We want to find the biaxial strain in the (11-20) plane at which the density of AlInO3 (R3c) comes to 5.82 g/cm³, to within 0.02 g/cm³, and use PBE+D3 calculations in VASP for this purpose. Runs exist for 0, +1.5, +3 and +4.5 % and for no other settings, so the question has to be answered on this grid.

A first calculation at 0 % yields 6.06 g/cm³. Our current result is too high. We know from physics that stretching a crystal usually lowers its density. This points to +1.5 % as the next setting, and the calculation gives 5.94 g/cm³. The linear estimate from the last two runs is about +3.0 %. The nearest available setting is +3 %, and there the value is 5.83 g/cm³. This agrees with the target within the tolerance, which concludes the search.